**Searching films that contain tin for a wanted work function**

I looked for a crystal among 10 films that contain tin with a work function of 4.581 eV within 0.030 eV, calculating one candidate at a time with LDA in VASP 6.6.1. Below is the mean nearest-neighbour distance of each candidate, taken from earlier calculations.

```
candidate          crystal structure                     film  mean nearest-neighbour distance (Å)
Mg2CdSn3(100)                      –  11 Å, Cd at the surface                               2.8958
Mg3Sn(0001)                 P6_3/mmc                   10.3 Å                               3.0576
AgAuPdSn(10-10)                    –   7 Å, Pd at the surface                               2.6305
Ni3Sn4(001)                     C2/m                    9.9 Å                               2.5106
Mg5Al6Sn4(11-20)                   –   7 Å, Sn at the surface                               2.8284
Mn5Ga3Sn2(110)                     –   9 Å, Sn at the surface                               2.5423
AuSn2(111)                  fluorite                    7.7 Å                               2.8246
Mg2AgSn3(100)                      –  11 Å, Ag at the surface                               2.8137
PtSn4(110)                      Ccce                    8.3 Å                               2.6731
In2CuIrSn2(11-20)               R-3m                    6.7 Å                               2.6627
```

For films that contain tin, earlier results show a smaller work function mostly in those with a larger mean nearest-neighbour distance. The search follows this.

1. The first candidate is Mn5Ga3Sn2(110), with a work function of 4.384 eV.
2. Too low. I moved to a smaller mean nearest-neighbour distance with Ni3Sn4(001) (2.5106 Å), which gives 4.570 eV.

So this crystal is the one that was wanted, and no further candidates need to be checked.